I want to find the number of layers at which MoSe2 (P6_3/mmc) has an ionisation energy of 5.45 eV, within 0.02 eV. For this I use vdW-DF-C09 in SIESTA. The crystal structures had been relaxed beforehand with a different method, PBE+D3(BJ). My calculations are limited to the following settings: 1, 2, 3 and 4 layers.

My first calculation is at 2 layers. It gives 5.13 eV. That is too low, and a single run does not tell me which way to go, so I try 4 layers next. This gives 5.02 eV.

The last step went the wrong way, so I try 1 layer, on the other side. It gives 5.45 eV. The result lies within the tolerance of the target, so I am done after three runs.